The task is to find which of 9 films with (100) faces has a minimum direct gap of 2.901 eV, within 0.100 eV. The minimum direct gap is calculated with HSE06 in the unnamed plane-wave code, one candidate at a time. Previous calculations provide the mean nearest-neighbour distance for all candidates. They are shown in the table that follows.

```
candidate,crystal structure,film,mean nearest-neighbour distance (Å)
Bi2SO2(100),Pnnm,7.6 Å,2.254
Zn4CdTe4Se(100),Imm2,6.4 Å,2.561
Ag2SnSeS2(100),Cmc2_1,6.1 Å,2.410
CdHg2Se2S(100),Cmc2_1,6.4 Å,2.569
BiVO4(100),I4_1/amd,7.3 Å,1.777
Ba2HfSe4(100),I4/mmm,7.7 Å,2.777
Ba2MgAs2(100),Cmc2_1,9.1 Å,2.850
HfO2(100),P2_1/c,5.0 Å,1.988
TaZn2N3(100),Cmc2_1,14.6 Å,1.941
```

Among films with (100) faces, a larger mean nearest-neighbour distance has mostly gone together with a smaller minimum direct gap in earlier results, and the search makes use of this.

First we calculate CdHg2Se2S(100), which gives 2.312 eV. Since the value is too low, the next candidate is Ag2SnSeS2(100), with a smaller mean nearest-neighbour distance of 2.410 Å. Its result is 2.882 eV. This crystal is therefore the one we were looking for.